The task is to find, among 16 crystals of space group Cm, one whose shear modulus equals 115 GPa within 3 GPa. Each candidate is calculated in turn with tblite 0.8.0 at the GFN1-xTB level. For each candidate, the volume per atom from earlier calculations is given in the table below.

```
candidate    volume per atom (Å³)
AlInP2                     23.742
HfSi4C5                    12.172
Ga5InP6                    22.910
Al8SbP7                    21.781
Si5PbC6                    12.078
AlGaIn2P4                  23.885
Al2Ga2InP5                 22.556
Si2Ge5Sn5                  27.023
Al3Ga2InP6                 22.395
Ga5InAs3P3                 23.416
SiGe3                      23.717
Ge9Sn2C                    22.491
B3AsPN                     10.353
Al3Ga2As2P3                22.040
Si5Ge3Sn2                  24.203
Al3GaInBP6                 20.641
```

The choice is guided by earlier results for crystals of space group Cm, in which the shear modulus is mostly lower where the volume per atom is larger.

Starting with AlGaIn2P4, the result is 32 GPa. The value falls short of the target. Next, B3AsPN is chosen for its smaller volume per atom (10.353 Å³), and 115 GPa is obtained. The crystal looked for is thus identified, its result matching the target of 115 GPa.